To find where the volume per atom of Ti (hcp) equals 15.835 Å³ within 0.100 Å³, we vary the pressure and calculate each setting with PBE in Quantum ESPRESSO. We compute this quantity only at 0, 5, 10 and 15 GPa.

Starting at 0 GPa, we obtain a value of 17.383 Å³. So far the value is too high. The known trend that pressure lowers the volume per atom points toward 5 GPa, and the run there produces 16.675 Å³. A straight line through the last two runs reaches the target at about 10.9 GPa. The nearest available setting, 10 GPa, gives 16.080 Å³. This moves toward the target without reaching it. A further step to 15 GPa gives 15.567 Å³. The results for 10 GPa and 15 GPa enclose the target of 15.835 Å³, but the available settings do not allow a closer approach. The nearest result comes from 10 GPa and equals 16.080 Å³. Linear interpolation gives an estimate of about 12.4 GPa for the target.